Which biaxial strain in the (0001) plane brings the density of Si2GeC (R3m) to 3.86 g/cm³ within 0.01 g/cm³? PET-OMat-S runs in UPET 0.3.1 decide it. Runs are possible only at -1, -0.5, 0, +0.5 and +1 %.

Beginning at 0 %: 3.81 g/cm³. Value too low. Because stretching a crystal usually lowers its density, the search moves to -1 %. Result: 3.86 g/cm³. That meets the target of 3.86 g/cm³ within tolerance after two runs. Search complete.